### Search over the strain along [0001] under uniaxial stress for a target volume per atom of ZnTe (wurtzite)

I wanted to know at which strain along [0001] under uniaxial stress the volume per atom of ZnTe (wurtzite) would come to 27.71 Å³, within 0.02 Å³. This was worked out with LDA calculations in CP2K. Because runs were possible at 0, +0.8, +1.6 and +2.4 % only, the search was restricted to this set of settings.

A first run was made at 0 %. It gave 27.34 Å³. At this point the value was too low. From physics, stretching a crystal usually gives it more volume. Following this, +1.6 % was run next and gave 27.59 Å³.

The last two runs, joined by a straight line, pointed to about +2.37 %. Since the nearest available setting was +2.4 %, the run was made there. It gave 27.71 Å³. As this was close enough to 27.71 Å³, the search was finished.

The runs were recorded in the table below in the same order as they were made.

```
strain (%),volume per atom (Å³)
0,27.34
1.6,27.59
2.4,27.71
```